**A target effective hole mass among crystals of 5 elements**

The task: find one of 8 crystals of 5 elements whose effective hole mass is 1.477 mₑ, within 0.040 mₑ. We calculate candidates one by one with PBE in the unnamed code. We already know the band gap of every candidate from earlier calculations. Here they are.

```
candidate	structure	band gap (eV)
BaCaHfTiO6	F-43m	2.50
ZnBe3TeSe2S	Cm	1.75
HfSiGeSnO8	Cmm2	1.85
Sc2AlGaInN5	Cm	1.75
Ba2ZnCdSe2O2	Pm	0.50
CsLaZrHfO6	Amm2	3.15
MgZn3Cd2Se3S3	P31m	0.97
Cs2HgPdI3Cl3	Fmm2	1.35
```

Earlier results for crystals of 5 elements show that those with a larger band gap mostly have a larger effective hole mass. We use this to guide the choice.

The first candidate is Sc2AlGaInN5. Its effective hole mass comes out as 0.496 mₑ. Too low. CsLaZrHfO6 has a larger band gap, 3.15 eV. Its result is 1.482 mₑ. So this crystal is the one we want. The search ends.